# Crystals that contain germanium: selection by bulk modulus

Target: a bulk modulus of 228 GPa, within 8 GPa. Candidates: 12 crystals that contain germanium. Each is calculated in turn with MACE-MPA-0+D3(BJ), using MACE.

Earlier calculations give the formation energy of each candidate:

| candidate | structure | formation energy (eV/atom) |
|---|---|---|
| GeC2O6 | C2 | −1.286 |
| GeSn3Se3S5 | Pm | −0.424 |
| Ga8GeSnO16 | P-1 | −2.034 |
| Al2SiGeO7 | Cm | −2.767 |
| ZrSi4GeO12 | C2 | −2.816 |
| SiGe2SnO8 | Cmmm | −2.100 |
| Hf2GeN2O3 | Cmc2_1 | −2.189 |
| Hf2SiGeO8 | I-4 | −3.119 |
| Cs2GeI6 | Fm-3m | −1.163 |
| PbGeO3 | R32 | −1.423 |
| Mg4GeSnO8 | P2/m | −2.493 |
| Al4GeO8 | C2/m | −2.923 |

For crystals that contain germanium, a higher formation energy has mostly gone with a lower bulk modulus in earlier results, and the choice follows this.

Starting with PbGeO3, the calculation gives 134 GPa.

Too low, so next a crystal with a lower formation energy: Mg4GeSnO8, at −2.493 eV/atom. It gives 145 GPa.

The result is below the target. A lower formation energy is needed, so Hf2SiGeO8 (−3.119 eV/atom) comes next and gives 234 GPa.

This matches the target of 228 GPa, so this crystal is the one sought. The search ends after three runs.